The task is to find the biaxial strain in the (110) plane at which Ca3Pb (Cu3Au type) has a density of 4.052 g/cm³, within 0.010 g/cm³. The runs use PET-OMat-S in UPET. The calculations can be done at -2, -1, 0, +1 and +2 % and at no other setting.

The first run is at 0 %. It gives 4.115 g/cm³. Because stretching a crystal usually lowers its density and the current value is too high, the next setting to try is +2 %. This yields 3.984 g/cm³. A straight line through the last two runs reaches the target at about +1.0 %. The nearest available setting is +1 %. It gives 4.049 g/cm³. That meets the tolerance, and the search stops after three runs.